We look among 10 crystals of space group P3m1 for one with a density of states near the Fermi level of 0.244 states/eV per atom, within 0.010 states/eV per atom. The candidates are calculated one after the other with rev-vdW-DF2, using CP2K. The calculations use structures that had previously been relaxed with PBE.

The table below gives the mean atomic mass of each candidate, which is known in advance.

\begin{tabular}{lr}
\hline
candidate & mean atomic mass (u) \\
\hline
SiGe2Sn & 73 \\
ZrHfTiN3 & 60 \\
InAu2Sb3 & 146 \\
SnGeSiC & 58 \\
HfTa2SiC2 & 99 \\
VAlC2 & 25 \\
TaNbN2 & 75 \\
Si3SnC2 & 38 \\
Ge2SnPb2C & 115 \\
Ta2Si3C5 & 51 \\
\hline
\end{tabular}

Within crystals of space group P3m1, earlier calculations suggest that a higher mean atomic mass usually comes with a higher density of states near the Fermi level. That tendency guides which candidate is tried next. We start with Ta2Si3C5. Its density of states near the Fermi level is 0.210 states/eV per atom. As the result lies below the target, the next choice is SnGeSiC, with a higher mean atomic mass of 58 u. It gives 0.055 states/eV per atom. The result for SnGeSiC runs against the expected tendency and moves away from the target. Other things besides mean atomic mass must play a part, so the search continues. Since the value falls short of the target, the next candidate should have a higher mean atomic mass. This is HfTa2SiC2, at 99 u, which yields 0.403 states/eV per atom. From the last two results, a straight line suggests a mean atomic mass of about 80 u. The remaining candidate closest to this is TaNbN2 (75 u), giving 0.249 states/eV per atom. Since this agrees with 0.244 states/eV per atom, the crystal sought has been found, after four runs.